Among 13 crystals of space group P3m1, the aim was an isotopically pure lattice thermal conductivity at 300 K of 38 W/(m K) to within 4 W/(m K). Each candidate was calculated in turn with PET-MAD-S 1.6 in UPET.

Each candidate's Debye temperature, taken from earlier calculations, is given in the table.

| candidate | elastic Debye temperature (K) |
|---|---|
| ScAlP2 | 315 |
| Al2BSbP2 | 475 |
| Ga2InP3 | 364 |
| ScIn5N6 | 389 |
| ScAl5N6 | 775 |
| ScGa5N6 | 561 |
| Zn3Hg3Se2S4 | 207 |
| ZnBeS2 | 472 |
| ScAlAs2 | 210 |
| B3SbAsP | 631 |
| Si11Sn | 504 |
| AlIn2AsP2 | 307 |
| MgGeN2 | 635 |

The choice was guided by earlier results for crystals of space group P3m1: a higher Debye temperature mostly went with a higher isotopically pure lattice thermal conductivity at 300 K.

The search began with Al2BSbP2, at 64 W/(m K). The value exceeded the target, so we moved to a lower Debye temperature and took Ga2InP3 (364 K), which gave 39 W/(m K). That matched the target of 38 W/(m K), so the search stopped after two runs.